I want the thickness of a hydrogen-capped film with (110) faces that brings the minimum direct gap of SiGe (zinc blende) to 1.150 eV, within 0.070 eV, and I find it through LDA calculations in CP2K 2026.2. For the structures, I used the result of a relaxation with PBE done before these runs. The workflow only runs at a fixed set of settings, so I can choose among 4, 9.9, 15.9 and 21.8 Å and no other values.

Starting at 21.8 Å, I get 0.834 eV.

Run one was made at the extreme setting and fell short of the target. With the remaining settings all on one side, 15.9 Å came next. Its result was 0.918 eV.

That moved toward the target without reaching it. I continue in the same direction to 4 Å and get 2.186 eV.

The target is between what 4 Å and 15.9 Å gave, so I go to 9.9 Å in between and get 1.124 eV.

That is within the tolerance, so the search stops here.

All runs described so far are summarized below, listed in the order they were made.

```
thickness (Å)  minimum direct gap (eV)
21.8                             0.834
15.9                             0.918
4                                2.186
9.9                              1.124
```